This entry searches 14 crystals that contain aluminium for a mean nearest-neighbour distance of 2.0236 Å within 0.0300 Å. Each candidate is calculated in turn with PBEsol in GPAW. The candidates and their mean atomic masses, known in advance:

```
candidate	structure	mean atomic mass (u)
TiAlWMo	P4mm	88.66
Al3GaSbAs3	Imm2	62.15
AlH3	R-3c	7.50
TaAlAgRu	I-4m2	104.22
Sc2AlN3	R3	26.49
AlInAs2	I-42d	72.91
Ti4AlCdC2	P-6m2	44.36
TaNb2Al7Cu2	Cm	56.89
Al4Ni3Rh	P4/mmm	48.36
AlBiS3	R3c	66.43
HfAl2	P6_3/mmc	77.48
AlBiAsP	Pmm2	85.46
AlGaSe3	Cm	66.72
Na2AlAuCl6	P4/mmm	48.26
```

Among crystals that contain aluminium, a higher mean atomic mass has mostly gone with a larger mean nearest-neighbour distance in earlier results. The choice of the next candidate relies on this, within crystals that contain aluminium only.

First candidate: AlInAs2, giving 2.5034 Å. The next candidate, Sc2AlN3, has a lower mean atomic mass of 26.49 u and gives 2.0182 Å. With this result the crystal meets the target of 2.0236 Å, after two runs in all.